Share of Se replaced by Te as a means of setting the lattice parameter b of Ga2Se3 (Cc)

The question addressed here is what share of Se replaced by Te gives Ga2Se3 (Cc) a lattice parameter b of 11.97 Å, within 0.07 Å. It is answered by a sequence of r2SCAN calculations in VASP. Calculations are available only at the following settings: 0, 33.3, 66.7, 83.3 and 100 %.

The search begins at 66.7 %, where the result is 12.46 Å. The result lies above the target. To establish the direction of the trend, a second run is performed at 0 %, with the result 11.81 Å. Between 0 % and 66.7 % the value passes through the target, so a run at 33.3 % is made in that interval. It returns 12.16 Å. No available setting meets the tolerance. The target of 11.97 Å lies between the results for the neighbouring settings 0 % and 33.3 %, but neither is close enough. The closer of the two is 0 %, with 11.81 Å. Linear interpolation between the two results reaches the target at about 15 %.

A complete list of the runs, arranged in the order in which they were made, is given in the table below.

| share replaced (%) | b (Å) |
|---|---|
| 66.7 | 12.46 |
| 0 | 11.81 |
| 33.3 | 12.16 |